MgAl2O4 (Imma): biaxial strain in the (010) plane required for a target minimum optical phonon frequency

The biaxial strain in the (010) plane is sought at which MgAl2O4 (Imma) has a minimum optical phonon frequency of 218.14 cm⁻¹, within 0.70 cm⁻¹, using calculations with PET-OMat-S in UPET 0.3.1. Calculations are available only at -1.2, 0, +1.2 and +2.4 %.

The search starts at 0 %, which gives 225.19 cm⁻¹. Since the value is too high and one run leaves the direction open, the next run is at +2.4 %, giving 211.83 cm⁻¹. Drawn through the last two runs, a straight line meets the target at about +1.3 %. The next run is at +1.2 %, the nearest setting, and gives 218.29 cm⁻¹. With this value inside the tolerance, no further runs are needed.